I sought the share of Hf replaced by Nb at which the mean nearest-neighbour distance of HfC (rock salt) reaches 2.29 Å within 0.01 Å, using PET-OMat-S calculations in UPET 0.3.1. Calculations can be carried out only at the following settings: 0, 33.3, 66.7 and 100 %.

The initial calculation at 0 % resulted in 2.32 Å. Starting from an extreme setting gave a value that was too high. With every remaining setting on one side, 33.3 % was tried next, and the result was 2.29 Å. With this value inside the tolerance, I stopped the search after two runs in total.